Finding the biaxial strain in the (001) plane that gives Al4Te3Se3 (P2/m) the in-plane stress we want

Our goal here is an in-plane stress of 0.690 GPa for Al4Te3Se3 (P2/m), within 0.100 GPa. We vary the biaxial strain in the (001) plane and calculate each setting with PBE+D3(BJ) in VASP 6.6.1. Here the calculations cover -1, -0.5, +0.5 and +1 % and no other settings.

Running first at -0.5 %, we get -0.662 GPa. Right now we are too low. Here the physics helps: more stretching needs more tensile stress. That points us to +0.5 %, which gives 0.648 GPa. That falls inside the tolerance around the target, and we are done after two runs.